We want the pressure at which CuAg2Sn (P3m1) has a mean nearest-neighbour distance of 2.6924 Å, to within 0.0060 Å. To find it we run PET-MAD-S 1.6 in UPET at several settings. Calculations can be done at 0, 5, 10 and 20 GPa, and at no other setting.

We start at 0 GPa and get 2.7470 Å. The current result is too high. It helps to recall that pressure usually brings the atoms closer together. Following that, we moved to 10 GPa, with a result of 2.6789 Å. With the target bracketed by the runs at 0 GPa and 10 GPa, 5 GPa is the natural next choice. It gives 2.7099 Å. The search ends without a match. The target of 2.6924 Å lies between the results for 5 GPa and 10 GPa, which are neighbouring settings, but neither result is within the tolerance. The closer one is 10 GPa, with 2.6789 Å. A straight line between the two results reaches the target at about 7.8 GPa.